### Finding the biaxial strain in its plane that gives Mo2Te3Se (single layer) a chosen mean nearest-neighbour distance

The question is what biaxial strain in its plane brings the mean nearest-neighbour distance of Mo2Te3Se (single layer) to 2.6527 Å, give or take 0.0007 Å. It is settled by LDA calculations in CP2K. Runs are possible only at 0, +0.75, +1.5 and +3 %.

The search begins at 0 %, which gives 2.6463 Å. So far the result is too low. It is known that stretching a crystal usually moves its atoms apart. The search therefore moves to +0.75 %, which gives 2.6495 Å. Drawing a straight line through the last two results puts the target near +1.50 %. At +1.5 %, the nearest available, the value is 2.6532 Å. That is within the tolerance, so the search ends here.

For reference, the runs above in the order they were made.

| strain (%) | mean nearest-neighbour distance (Å) |
|---|---|
| 0 | 2.6463 |
| 0.75 | 2.6495 |
| 1.5 | 2.6532 |